Candidates: 10 films with (001) faces that contain iodine. Wanted: a minimum direct gap of 2.439 eV, allowing 0.100 eV. Each is calculated in turn with r2SCAN in VASP. From previous calculations, the mean nearest-neighbour distance of each candidate is as follows.

| candidate | crystal structure | film | mean nearest-neighbour distance (Å) |
|---|---|---|---|
| NaI(001) | rock salt | 12.8 Å | 3.1847 |
| La3SiI5(001) | P-1 | 9.1 Å | 3.0032 |
| CsI3(001) | Pnma | 5.0 Å | 3.1545 |
| NaIO4(001) | I4_1/a | 8.8 Å | 1.8868 |
| InI(001) | Cmcm | 11.7 Å | 3.1902 |
| CsBaI3(001) | Pnma | 10.1 Å | 3.5268 |
| TlI(001) | – | 8 Å, Tl at the surface | 3.1876 |
| AuTeI(001) | P2_1/c | 10.7 Å | 2.6387 |
| Cd2P3I(001) | C2/c | 3.7 Å | 2.4323 |
| CaI2(001) | Pnnm | 13.7 Å | 3.0628 |

In earlier results for films with (001) faces that contain iodine, a larger minimum direct gap was mostly found together with a larger mean nearest-neighbour distance. This steers the choice.

First candidate: NaI(001), minimum direct gap 4.561 eV. The value is too high, so the next pick has a smaller mean nearest-neighbour distance. Cd2P3I(001), with 2.4323 Å, gives 1.654 eV. From a linear estimate the target should lie at a mean nearest-neighbour distance of about 2.6355 Å. The nearest candidate still untried is AuTeI(001), at 2.6387 Å, which gives 1.305 eV. This went the wrong way. AuTeI(001) does not follow the rule, so there is more to it than the mean nearest-neighbour distance. Search continues. Going to a larger mean nearest-neighbour distance because the value is too low: La3SiI5(001), mean nearest-neighbour distance 3.0032 Å, result 0.686 eV. The result for La3SiI5(001) moved away from the target, against the rule of thumb, so mean nearest-neighbour distance is not all that counts. Carrying on. Since the last result is too low, tried CsI3(001) (a larger mean nearest-neighbour distance, 3.1545 Å) and got 2.377 eV. Match found: this is the crystal that was looked for. Search closed.